The question: at which strain along [001] under uniaxial stress does the volume per atom of CoNiSi4 (C2/m) reach 12.84 Å³, within 0.01 Å³? Calculations with PET-MAD-S 1.6 in UPET 0.3.1 answer it. Runs are available only at -1.5, 0, +1.5 and +3 %.

First run: at 0 %, the result is 12.65 Å³. At this point the value is too low. A known fact helps here: stretching a crystal usually gives it more volume. It points the search toward +1.5 %. The value for +1.5 % is 12.74 Å³. Fitting a straight line to the last two runs gives about +3.2 %. So the next run is at +3 %. It gives 12.84 Å³. This falls within the tolerance. No further runs are needed.